For BiBrO (P4/nmm), the aim was to find the share of Br replaced by Cl at which the lattice parameter a reaches 3.941 Å, to within 0.001 Å. The calculations were made with PBE+D3(BJ) in ABINIT. As it stands, we can compute results at 0, 25, 50, 75 and 100 % and at no other settings.

At 100 %, the first calculation gave 3.915 Å. 75 % was tried next, because the first run, made at the end of the range of settings, gave a value that was too low and left candidates on one side only. It gave 3.920 Å. The value moved toward the target without reaching it. Continuing in the same direction, the run at 25 % gave 3.934 Å. Drawing a straight line through the last two results, one arrives at about 0 %. The closest setting available is 0 %, and it gave 3.942 Å. With this result the target is met within the tolerance, after four runs.